### Screening crystals that contain cadmium by density

Here the goal is a density of 2.848 g/cm³, to within 0.100 g/cm³, among 9 crystals that contain cadmium. I did the calculations one by one with PBE in VASP.

These are the candidates and their mean atomic mass, which I already had.

```
candidate        mean atomic mass (u)
Mg3CdSe4 (C2)                   62.65
Zn3CdTe4 (Pm)                  102.37
Cd5HgS6 (P3m1)                  79.58
VCd2 (fluorite)                 91.92
CdH2 (P4/nmm)                   38.14
MgCdS (P4/mmm)                  56.26
Mg4Cd (Cmmm)                    41.93
BeCd3S4 (F-43m)                 59.31
CdAu2 (P6/mmm)                 168.78
```

Among crystals that contain cadmium, a higher mean atomic mass has mostly gone with a higher density in earlier results. I relied on that when picking candidates. The first candidate is MgCdS, and its density comes out as 3.012 g/cm³. With the value too high, the next candidate is Mg4Cd, with a lower mean atomic mass (41.93 u). It yields 2.838 g/cm³. This is the one, and the search ends here.